The biaxial strain in the (001) plane at which LiH (rock salt) has an in-plane stress of 0.92 GPa (tolerance 0.20 GPa) is determined from a series of PBEsol calculations with VASP. Calculations are available only at -2, -1, +1 and +2 %.

The first run, at -2 %, gives -2.23 GPa. The result is too low. The next setting, +1 %, was taken on the side indicated by the fact that more stretching needs more tensile stress. It gave 0.95 GPa. At +1 %, with 0.95 GPa, the target of 0.92 GPa is met after two runs. Interpolation between the runs puts the exact value of 0.92 GPa at about +0.97 %.